The task is to find a thickness of a film with (11-20) faces for LiCuBrCl (P3m1). At that thickness of a film with (11-20) faces, the minimum direct gap should be 2.411 eV, within 0.030 eV. Calculations with PBEsol in GPAW answer this. The settings at which a calculation may be performed are restricted to 3.9, 7.8, 11.6 and 15.5 Å.

The search begins at 11.6 Å. There the value is 2.317 eV. The value is too low. With one run, the direction is open. A second run at 7.8 Å yields 2.391 eV. The value is close enough to the target. No further runs are needed.